Picking one of the crystals that contain phosphorus by its estimated Vickers hardness

The task is to find, among 11 crystals that contain phosphorus, a crystal whose estimated Vickers hardness is 5.84 GPa to within 0.09 GPa. Each candidate is calculated in turn with MACE-MPA-0, using MACE.

From earlier calculations we know the bulk modulus of each candidate, and these values are collected in the table that follows.

| candidate | structure | bulk modulus (GPa) |
|---|---|---|
| Ga4SbAsP2 | Cm | 63.0 |
| Ga3As2P | I-4m2 | 71.4 |
| Al3As2P | Cmc2_1 | 85.7 |
| In5P3N2 | R3m | 77.4 |
| AlP | wurtzite | 91.9 |
| Al2B2Sb3P | Fmm2 | 77.5 |
| Ga2In4Sb2AsP3 | Cm | 54.7 |
| In3SbP2 | P3m1 | 53.3 |
| Al3As2P | Imm2 | 89.2 |
| Al2SbP | P-4m2 | 72.0 |
| AlGa5AsP5 | Cm | 72.9 |

For crystals that contain phosphorus, earlier results suggest that a higher bulk modulus mostly goes with a higher estimated Vickers hardness. This trend helps us decide which candidate to try next. As a first candidate we take AlGa5AsP5, which gives 5.06 GPa. That falls short of the target, so we move to Al3As2P (Cmc2_1), which has a higher bulk modulus of 85.7 GPa. The calculation gives 5.41 GPa. The result lies below the target. Following the rule of thumb, we pick a crystal whose bulk modulus is higher, namely AlP (91.9 GPa), and obtain 6.50 GPa. A straight line through the last two results puts the target at a bulk modulus of about 88.1 GPa. Of the candidates left, Al3As2P (Imm2) is closest, at 89.2 GPa. It gives 5.88 GPa. That makes this crystal the one sought, and no further candidates need to be checked.